In this example, the biaxial strain in the (0001) plane is sought at which the minimum optical phonon frequency of ZrWC2 (P-6m2) reaches 129.1 cm⁻¹, within 1.0 cm⁻¹. The question is answered by calculations with PET-OMat-S in UPET 0.3.1. Calculations can be run only at the following settings: -2, -1, 0, +1 and +2 %.

The search is started at 0 %, where 139.1 cm⁻¹ is obtained. The result is too high, but with only one run it is not known which way the setting should be changed. A second run is therefore made at +2 %, and 128.5 cm⁻¹ is obtained. The required accuracy has been reached, and the search is finished with two runs.